At which biaxial strain in the (010) plane does the minimum direct gap of Al2GaInN4 (Pm) reach 1.268 eV, within 0.030 eV? Calculations with PBEsol in VASP answer this. Calculations can be done at -2.4, -1.2, 0, +1.2 and +2.4 % and at no other setting.

A first calculation at -1.2 % yields 1.802 eV.

Too high as it stands, the result leaves the direction open, so a second run is made at 0 %, giving 1.633 eV.

A straight line through the last two runs reaches the target at about +2.6 %. The nearest setting available is +2.4 %, which gives 1.267 eV.

This agrees with 1.268 eV to within the tolerance, and the search is complete.